This section looks for an electron affinity of 5.023 eV, to within 0.060 eV, among 12 sheets that contain selenium. The electron affinity of each candidate is computed separately with r2SCAN+rVV10 in VASP 6.6.1.

The band gap of each candidate, known from earlier calculations, is listed below.

```
candidate,form,band gap (eV)
GeSnSeS,2 layers,1.10
Sn3Se3S,2 layers,0.30
HfSe2,4 layers,0.85
SnSe,3 layers,1.05
Sb4Te3Se3,single layer,0.41
HfTiSe2S2,2 layers,0.36
Bi2Se2S,single layer,1.23
Ge2TeSe,2 layers,0.97
AgBiP2Se6,2 layers,1.77
Al2SeS,single layer,2.33
PbSe,3 layers,1.32
Ge2Sb2Se5,single layer,0.73
```

Among sheets that contain selenium, a larger band gap has mostly gone with a smaller electron affinity in earlier results, and the search uses this as a guide.

A first calculation for AgBiP2Se6 gives 3.965 eV. The result falls short of the target. The next candidate therefore has a smaller band gap: HfSe2 (0.85 eV), which gives 5.038 eV. With a result inside the tolerance, this is the crystal sought, found after two runs.